### Adjustment of the band gap of Ga2InP3 (R3) by variation of pressure

The aim is to find the pressure at which the band gap of Ga2InP3 (R3) reaches 1.06 eV, within 0.02 eV. This is determined by calculations with revPBE in SIESTA 5.4.2. Calculations are available only at 0, 1.5, 3 and 4.5 GPa.

The first run, at 0 GPa, gave 0.76 eV. A value that was too low was obtained with the first run, which used an extreme setting. Settings on one side only are left to be tried. 1.5 GPa was run next and yielded 0.88 eV. Since the target was approached but not reached, the setting was taken further to 3 GPa, where 0.99 eV was obtained. Joining the last two results by a straight line puts the target at roughly 4.0 GPa. At 4.5 GPa, the nearest available setting, the result was 1.07 eV. This lies within the tolerance, and the search was completed.